Screening of crystals of three elements by minimum direct gap

We search 15 crystals of three elements for a minimum direct gap of 1.548 eV, within 0.100 eV, calculating one candidate at a time with PBEsol in VASP. For each candidate, the formation energy from earlier calculations is given in the table.

| candidate | formation energy (eV/atom) |
|---|---|
| Si5GeN8 (F-43m) | −1.034 |
| ScTaO4 (P2/c) | −3.286 |
| Sc3PO7 (R3m) | −3.240 |
| AlIn5N6 (P31m) | −0.262 |
| LiBiS2 (Amm2) | −0.638 |
| AlB4P5 (Cm) | −0.318 |
| CrSbO3 (R3c) | −1.612 |
| GaAuO3 (Cc) | −0.913 |
| VTlF8 (Amm2) | −2.307 |
| Mg2TeS (I-42d) | −1.095 |
| Al2TeC (I-42d) | −0.150 |
| ScAlO3 (cubic perovskite) | −2.985 |
| Ti3SnO8 (Immm) | −2.774 |
| LiAgF2 (R-3m) | −1.950 |
| Sr2SnO4 (I4/mmm) | −2.497 |

The choice is guided by earlier results for crystals of three elements, in which a higher formation energy mostly coincides with a smaller minimum direct gap. We start with Sr2SnO4, which gives 3.187 eV. The result exceeds the target. The next candidate therefore has a higher formation energy: Mg2TeS (−1.095 eV/atom), which gives 2.387 eV. Above the target, the search moves to a higher formation energy and takes AlB4P5 (−0.318 eV/atom). This gives 0.513 eV. A straight line through the last two results puts the target at a formation energy of about −0.747 eV/atom. Of the remaining candidates, LiBiS2 comes nearest (−0.638 eV/atom) and gives 1.489 eV. This crystal meets the target of 1.548 eV within the tolerance, and the search stops.